**Selecting from crystals of three elements by band gap**

The aim is to find, among 11 crystals of three elements, one with a band gap of 0.91 eV (tolerance 0.20 eV). Candidates are calculated one by one using PBE+D3(BJ) in VASP. The table below gives the known mean atomic mass for every candidate.

\begin{tabular}{lrr}
\hline
candidate & structure & mean atomic mass (u) \\
\hline
Sn5Se8S2 & Cm & 86 \\
GeSb2Te4 & I-4m2 & 118 \\
H18SO8 & P1 & 7 \\
Hf5Se6S4 & P1 & 100 \\
H2C2O & P2\_1 & 8 \\
H4C2O & P2\_1/c & 6 \\
Sn2SeO & R-3m & 83 \\
CsSnI3 & cubic perovskite & 126 \\
P2C2O & I4/mmm & 20 \\
Ga4Se3S & Pmn2\_1 & 68 \\
H12C4Cl3 & P1 & 9 \\
\hline
\end{tabular}

For crystals of three elements, earlier results link a higher mean atomic mass to a smaller band gap in most cases, so candidates were chosen with this in mind.

1. First candidate: Sn2SeO, 0.00 eV.
2. To bring the value up, a candidate with a lower mean atomic mass is needed. Ga4Se3S, whose mean atomic mass is 68 u, gives 1.03 eV.

The result for Ga4Se3S, 1.03 eV, satisfies the target, and the search ends after two runs.